Screening crystals of space group P4/mmm by maximum zone-centre phonon frequency without LO shift

This search goes through 13 crystals of space group P4/mmm looking for a maximum zone-centre phonon frequency without LO shift of 661.5 cm⁻¹ (tolerance 20.0 cm⁻¹). Each candidate is calculated on its own, using PBEsol in VASP. Each candidate's mean nearest-neighbour distance is known from previous calculations and listed below.

```
candidate,mean nearest-neighbour distance (Å)
Ti2ZnPd,2.70
HfTa3C4,2.23
Al3Ag,2.82
NbCu2Ir,2.62
TiPbSO2,2.22
Ta2PtW,2.78
ZnCd2Pt,2.82
TlPd5Se,2.61
Hf3TiN4,2.17
Sn2TeS,3.03
CaMg2BiN,2.44
HgPd,2.84
AlGaBi2,3.19
```

Among crystals of space group P4/mmm, a larger mean nearest-neighbour distance mostly goes with a lower maximum zone-centre phonon frequency without LO shift in earlier results. We use that to guide the choice. We started with NbCu2Ir. Its maximum zone-centre phonon frequency without LO shift comes out at 240.8 cm⁻¹. That falls short. Trying a smaller mean nearest-neighbour distance with Hf3TiN4 (2.17 Å) gives 655.3 cm⁻¹. So this crystal is the one the search was after. Done after two runs.